**Selecting among crystals of space group P3m1 by minimum optical phonon frequency**

Task: find which of 11 crystals of space group P3m1 has a minimum optical phonon frequency of 33 cm⁻¹, within 4 cm⁻¹. Minimum optical phonon frequency is calculated one candidate at a time with PET-MAD-S 1.6 in UPET 0.3.1. Earlier calculations provide the following mean nearest-neighbour distances for the candidates.

```
candidate,mean nearest-neighbour distance (Å)
Pb2SbI,3.18
GaBSbN,1.85
TaW2MoN4,2.16
AlGa2SbN2,2.06
Al3PN2,1.96
Ru3SiGe4,2.42
LiInTe2,2.73
SrAlGeH,2.12
LuCuHgAs2,2.61
ScGaAsN,2.12
Mo3Si5C8,1.91
```

In earlier results for crystals of space group P3m1, the mean nearest-neighbour distance and the minimum optical phonon frequency mostly move in opposite directions. A candidate with a larger mean nearest-neighbour distance is therefore expected to have a lower minimum optical phonon frequency.

TaW2MoN4 is calculated first and gives 72 cm⁻¹. The result is above target. Next is LuCuHgAs2, with a larger mean nearest-neighbour distance of 2.61 Å, giving 35 cm⁻¹. That meets the target within the tolerance. This crystal is the one sought, and the search ends here.